Minimum direct gap of PbTiO3 (P4mm) as a function of strain along [110] under uniaxial stress

The minimum direct gap of PbTiO3 (P4mm) was to be brought to 2.77 eV, within 0.01 eV, by choice of the strain along [110] under uniaxial stress. The runs used PBEsol in GPAW 26.7.0. Relaxation of the structures had been done with PBE, ahead of the calculations listed here. No runs were possible between or beyond the listed settings, which were -0.75, 0, +0.75 and +1.5 %.

A first run at 0 % gave 2.72 eV.

Too low so far. One run alone could not show the direction, and a second was made at +1.5 %, with 2.77 eV. The result fell within the tolerance, and no further runs were needed.